### A search among crystals of space group Immm for a given bulk modulus

To find a crystal among 11 crystals of space group Immm whose bulk modulus equals 181.29 GPa within 7.00 GPa, we calculated the bulk modulus candidate by candidate using MACE-MPA-0+D3(BJ) in MACE.

The candidates and their formation energy, taken from earlier calculations, are summarised in the following table.

```
candidate  formation energy (eV/atom)
YSc2N3                          −1.99
Si2GeSnO8                       −2.31
YIn4N5                          −0.28
SiSn3O8                         −2.10
Ba3SrO8                         −2.14
HfSi2SnO8                       −2.74
YSc2In2N5                       −1.15
Mg2SnSe3                        −0.98
LuTaO4                          −3.45
Li2AgCl3                        −1.53
SrCd2O3                         −1.74
```

Among crystals of space group Immm, earlier results indicate that a higher formation energy is mostly accompanied by a lower bulk modulus. This relation was used to select the next candidate.

The first candidate, SiSn3O8, gives a bulk modulus of 201.03 GPa. As the value lies above the target, the search continued with SrCd2O3, which has a higher formation energy of −1.74 eV/atom and gives 96.21 GPa. A straight line through the last two results puts the target at a formation energy of about −2.03 eV/atom. Of the candidates left, YSc2N3 comes nearest, with −1.99 eV/atom. It gives 184.96 GPa. This crystal is therefore the one sought, and the search ended after three runs.